Calculations with PBE in VASP are used to find the biaxial strain in the (001) plane at which ZrSi4GeN8 (Pm) has a band gap of 2.123 eV, to within 0.020 eV. At settings other than -3.6, -2.4, -1.2 and 0 %, no runs could be done.

The first run, at 0 %, gives 2.474 eV.

With the first run at the limit of the range and its value too high, only the settings on the far side were left to try. -1.2 % came next and gave 2.421 eV.

The last step went the right way but not far enough, so the next run is at -2.4 %, further on. It gives 2.301 eV.

From a straight line through the last two runs, the target should be reached near -4.2 %. The run at -3.6 %, the nearest available setting, gives 2.121 eV.

This meets the target within the tolerance, which ended the search.